Calculations with PBEsol in VASP were used to determine the biaxial strain in the (001) plane at which the volume per atom of MnNi6Pt5 (P4/mmm) reaches 12.727 Å³, within 0.010 Å³. No settings other than -2, -1, 0, +1 and +2 % were considered in the calculations.

First, a run at 0 % is performed, giving 12.635 Å³. The next run used +1 %, which gave 12.690 Å³. This setting was chosen on the side indicated by physics, since stretching a crystal usually gives it more volume and the preceding value was too low. The last two runs, joined by a straight line, place the target at about +1.7 %. At +2 %, the nearest setting available, 12.729 Å³ is obtained. The deviation from the target is within the tolerance. The search was therefore closed.

The runs are summarized in the following table in the order in which they were made.

```
strain (%)  volume per atom (Å³)
0                         12.635
1                         12.690
2                         12.729
```